Using r2SCAN in the unnamed plane-wave code, we go through 10 crystals that contain zirconium one at a time, looking for a density of 9.3 g/cm³ within 0.3 g/cm³. The table below gives the mean atomic mass of each candidate, which is known beforehand.

```
candidate      structure  mean atomic mass (u)
Zr2BiAs3S12           Pm                  55.6
Zr2NbCN2           P-3m1                  52.6
Zr2TiO6             C222                  36.3
Zr2Hf4TiIrSi8         Pm                  85.1
ZrAu              P4/nmm                 144.1
ZrTa3Si4            Pmmm                  93.3
Sr2ZrRuO6           I4/m                  46.4
ZrSiGe2O8           C2/m                  32.7
Zr2AlRh4As          R-3m                  87.0
ZrTa2MoSi2          Fmm2                 100.9
```

For crystals that contain zirconium, earlier results suggest a simple rule: a higher mean atomic mass mostly means a higher density. We follow it here.

The first candidate, Zr2TiO6, comes out at 2.6 g/cm³. Below the target, so we choose ZrTa3Si4, whose mean atomic mass of 93.3 u is higher, and obtain 9.5 g/cm³. This crystal meets the target, and we stop after two runs.